# Searching crystals of space group I-4m2 for a wanted Fermi velocity

The task is to pick, from 11 crystals of space group I-4m2, one with a Fermi velocity of 3.52 ×10⁵ m/s, allowing 0.30 ×10⁵ m/s either way. The Fermi velocity of each candidate is calculated with PBE in VASP, one at a time. The following table gives, for each candidate, the volume per atom found in earlier calculations.

| candidate | volume per atom (Å³) |
|---|---|
| MnFeCo2 | 10.63 |
| TiAlAgRu | 15.38 |
| FeCoPt2 | 13.75 |
| TiAgRu2 | 15.01 |
| NiPtGe | 15.49 |
| GaPb | 26.70 |
| TaAl2Ni | 14.82 |
| InSi | 21.63 |
| PdSi | 15.80 |
| SnSb | 29.15 |
| GaIn | 24.30 |

Earlier results for crystals of space group I-4m2 show that those with a larger volume per atom mostly have a higher Fermi velocity. We used this to guide our choice of candidates.

Our first choice is NiPtGe, with a calculated Fermi velocity of 8.18 ×10⁵ m/s.

We need to bring the value down, so the next crystal should have a smaller volume per atom. We pick MnFeCo2 (10.63 Å³) and get 2.57 ×10⁵ m/s.

That lies below the target, so we move to FeCoPt2, which has a larger volume per atom of 13.75 Å³. The calculation gives 2.81 ×10⁵ m/s.

This is too low, so we next take a crystal with a larger volume per atom: TaAl2Ni, whose volume per atom is 14.82 Å³. It gives 3.23 ×10⁵ m/s.

That matches the target of 3.52 ×10⁵ m/s, and so this crystal is the one sought. The search took four runs in total.